**Screening crystals of three elements for a chosen band gap**

Among 10 crystals of three elements, one with a band gap of 3.664 eV is sought. The tolerance is 0.200 eV. Candidates are calculated one after another with PBE+D3(BJ) in SIESTA. The crystal structures had been relaxed with PBEsol before these calculations.

Each candidate appears below with its known mean atomic mass.

| candidate | mean atomic mass (u) |
|---|---|
| MgSiO3 (C2/c) | 20 |
| Si4SnC5 (R3m) | 29 |
| GaAlP2 (Pmc2_1) | 40 |
| GaAl3N4 (P3m1) | 26 |
| MgZn3O4 (Amm2) | 36 |
| Mg3B2O6 (Pnnm) | 17 |
| Al2CdS4 (spinel) | 42 |
| CsPbBr3 (Pnma) | 116 |
| Al3InO6 (R3) | 29 |
| Hg5Se2S3 (R3m) | 126 |

For crystals of three elements, earlier results link mean atomic mass and band gap. A higher value of one mostly comes with a lower value of the other. The choice of candidates follows this.

The first run is for MgSiO3. It gives 4.682 eV. The value is above the target. The next candidate should have a higher mean atomic mass. Al2CdS4 has 42 u, and it gives 2.624 eV. The result is too low. So the search turns to a lower mean atomic mass. The choice is GaAl3N4, at 26 u. Its result is 3.508 eV. This is within the tolerance. This crystal is the one sought.